Using PBE in Quantum ESPRESSO, I compute the effective electron mass of one candidate after another among 9 crystals that contain lead until one is at 0.75 mₑ to within 0.03 mₑ.

I collected the minimum direct gap of the candidates from earlier calculations:

```
candidate          structure  minimum direct gap (eV)
CaSn2PbO6             P4/mmm                    2.111
HfPbO3      cubic perovskite                    2.477
Ba2TiPbO6               Amm2                    1.154
Ba2Hf3PbO9            P4/mmm                    3.434
Ca2Hf3PbO9            P4/mmm                    2.973
Sr2Hf3PbO9            P4/mmm                    3.179
Hg5PbS6                   Pm                    0.520
Ta2PbO6                   R3                    3.245
NbPb2BiO6               Pmm2                    1.941
```

Previous results for crystals that contain lead link a larger minimum direct gap with a larger effective electron mass in most cases, and I choose the next candidate with that in mind.

For Ba2Hf3PbO9, the first candidate, the result is 0.89 mₑ.

Too high. I moved to Sr2Hf3PbO9, whose minimum direct gap is smaller (3.179 eV), and got 0.83 mₑ.

The last two results point, along a straight line, to a minimum direct gap near 2.839 eV. I ran Ca2Hf3PbO9, whose minimum direct gap is 2.973 eV, and got 0.77 mₑ.

This is within tolerance, so the search ends here after three runs.